Among 9 crystals that contain tin, which one has an effective hole mass of 0.60 mₑ to within 0.04 mₑ? We calculate the effective hole mass with rSCAN in VASP, taking one candidate at a time. These calculations start from structures relaxed with PBEsol, not with the method used for the properties themselves. The following table gives the band gap for each candidate. All values come from earlier calculations.

```
candidate           band gap (eV)
TiSnPb2O6 (P4/mmm)           2.16
SiGe2SnO8 (Pm)               2.45
Ti2SnPb3O9 (P4mm)            1.98
ZrTiSn2O6 (P4mm)             1.81
SiSn3O8 (Immm)               2.08
Si5Sn (I-4m2)                0.44
Ge3Sn3N8 (R-3m)              0.92
HfSnPb3O7 (I4mm)             2.43
ZrHfSnPb3O9 (Pm)             3.21
```

For crystals that contain tin, earlier results indicate that the effective hole mass is mostly larger where the band gap is larger. The choice of candidates follows this trend.

1. We begin with HfSnPb3O7, whose effective hole mass comes out at 1.15 mₑ.
2. We are above the target, so a crystal with a smaller band gap comes next. For ZrTiSn2O6, with 1.81 eV, the value is 0.50 mₑ.
3. Drawing a straight line through the last two results, we expect the target near a band gap of 1.91 eV. The closest remaining candidate is Ti2SnPb3O9 (1.98 eV), which yields 0.60 mₑ.

This crystal therefore meets the target of 0.60 mₑ within the tolerance, and the search ends after three runs.